This section identifies which of 12 crystals of four elements has a band gap of 2.408 eV, within 0.100 eV. We calculated candidates one by one with r2SCAN+D3(BJ) in GPAW. Structural relaxation had been done with r2SCAN before these calculations. The table lists the mean atomic mass of each candidate, which was already known.

```
candidate    structure  mean atomic mass (u)
GaInSbP           P4mm                 84.32
Zn2Al3InO8        R-3m                 32.47
K2CaC2O6          R-3m                 21.66
Ga5InSbAs5        P3m1                 79.98
Cd4Te2SeS         P3m1                101.98
Na6ZnSe2S2      Cmc2_1                 38.67
MgZn2SeS2         P3m1                 49.69
Cs8TeSeS2         C2/m                111.16
InCuSeS     I2_12_12_1                 72.35
ZnCd4HgTe6          Pm                123.43
Mg2AlAuTe4       I-42m                 97.87
AlGaAg2S4          I-4                 55.09
```

Among crystals of four elements, a higher mean atomic mass mostly goes with a smaller band gap, according to earlier results. This trend guided the search.

For GaInSbP, the first candidate, the band gap is 0.000 eV. The value is too low. The next candidate, Zn2Al3InO8, has a lower mean atomic mass of 32.47 u and gives 3.459 eV. A straight line through the last two results points to a mean atomic mass near 48.22 u. The nearest candidate left is MgZn2SeS2 (49.69 u), and it gives 2.272 eV. The result falls short of the target. Na6ZnSe2S2, with its lower mean atomic mass of 38.67 u, gives 2.446 eV. The result is within the tolerance, so the search ends with this crystal after four runs.